Data for crystals that contain cadmium: locating a given electronic permittivity

Calculations with PBEsol in VASP are used to find, among 15 crystals that contain cadmium, one whose electronic permittivity is 5.6 within 0.1. Candidates are taken one at a time.

Values of the band gap for all candidates, obtained in earlier calculations, are collected in the table below.

\begin{tabular}{lr}
\hline
candidate & band gap (eV) \\
\hline
CsCdAs3O6 (R3) & 2.489 \\
CdCN2 (I-42d) & 2.561 \\
Mg3Zn2CdSe3S3 (P31m) & 1.733 \\
MgCdGe2O6 (R3) & 2.475 \\
MgBeCdS3 (P3m1) & 2.075 \\
MgCdS2 (Cm) & 2.009 \\
MgCdGe2P4 (I-4) & 1.340 \\
ZnCdSi2O6 (R3) & 2.963 \\
Cd2MoSiO7 (Cm) & 2.280 \\
KLiCdTe2 (I-4m2) & 1.337 \\
Sc4ZnCdO8 (F-43m) & 2.983 \\
MgIn4CdO8 (F-43m) & 1.385 \\
Cs2CdSe2O6 (R-3m) & 3.743 \\
CdO2 (Pa-3) & 1.249 \\
Cd3PbF8 (Pm-3m) & 2.702 \\
\hline
\end{tabular}

The choice is guided by earlier results for crystals that contain cadmium: within that group, those with a larger band gap mostly show a lower electronic permittivity. The first calculation, for Cd2MoSiO7, yields 4.2. Since the result falls short of the target, Mg3Zn2CdSe3S3 is chosen next for its smaller band gap of 1.733 eV. Its value is 5.6. This crystal matches the target within the tolerance and is the one sought.